Search for the pressure that brings the mean nearest-neighbour distance of LaP (rock salt) to 2.956 Å, within 0.004 Å, using LDA calculations in CP2K 2026.2. We are restricted to 0, 2, 4, 6 and 8 GPa. Any other setting cannot be run.

At 0 GPa the result is 2.976 Å. 4 GPa next, because the value is too high and pressure usually brings the atoms closer together. Result: 2.933 Å. Drawing a straight line through the last two points puts the target near 1.9 GPa. The closest setting on offer is 2 GPa. Result: 2.954 Å. This is close enough to 2.956 Å, so the search ends here, after three runs.